Target: a volume per atom of 18.45 Å³ for Bi2SeO2 (I4/mmm), within 0.04 Å³. To get there, the biaxial strain in the (110) plane is changed and each run is calculated in UPET with PET-OMAD-S. Calculations are limited to 0, +1.2, +2.4 and +3.6 %.

Run 1, at 0 %, yields 18.18 Å³.

So far the value is too low. Known from physics: stretching a crystal usually gives it more volume. Next run uses +1.2 % and gives 18.46 Å³.

Target reached, and the search ends after two runs.